# Matching a target density of states near the Fermi level within crystals of four elements

Which of 12 crystals of four elements has a density of states near the Fermi level of 0.146 states/eV per atom, within 0.020 states/eV per atom? The density of states near the Fermi level is calculated with LAK in VASP 6.6.1, one candidate at a time. The structures used here come from an earlier relaxation with r2SCAN+rVV10. Known mean atomic masses of the candidates:

```
candidate           mean atomic mass (u)
VMoP2Br2 (P-6m2)                   61.44
ZrSi4Ge2C3 (Imm2)                  38.49
SiSnPbC (R3m)                      91.50
VMoP2I2 (P-6m2)                    77.11
MgCdCu2O4 (P4mm)                   40.98
AlBAsN (R3m)                       31.68
PtReTe2Se2 (Pm)                   132.41
HfSi4Ge2C3 (Imm2)                  47.21
VMoP2Cl2 (P-6m2)                   46.62
TaPt2Te3Se3 (P3m1)                132.31
AlGa2SbN2 (P3m1)                   52.70
HfSnPbC (R3m)                     129.10
```

Earlier results for crystals of four elements show that those with a higher mean atomic mass mostly have a higher density of states near the Fermi level. This guides the choice of candidates.

The first candidate is MgCdCu2O4. Its density of states near the Fermi level comes out as 0.217 states/eV per atom. A candidate with a lower mean atomic mass should bring the value down. The next one is AlBAsN, whose mean atomic mass is 31.68 u, and it gives 0.141 states/eV per atom. Its result lies within the tolerance, so this is the crystal that was looked for.